We look for the biaxial strain in the (001) plane that brings the density of TaNb3O8 (Pmmm) to 6.85 g/cm³, within 0.01 g/cm³, calculating each setting with r2SCAN in VASP. Only the settings 0, +0.5, +1 and +1.5 % are available, so the search is limited to these values.

At 0 %, the first result is 6.90 g/cm³. The value so far is too high. Since stretching a crystal usually lowers its density, we move to +0.5 %, which gives 6.84 g/cm³. That result is close enough to the target of 6.85 g/cm³, and we stop after two runs. The runs, interpolated, would give exactly 6.85 g/cm³ at about +0.417 %.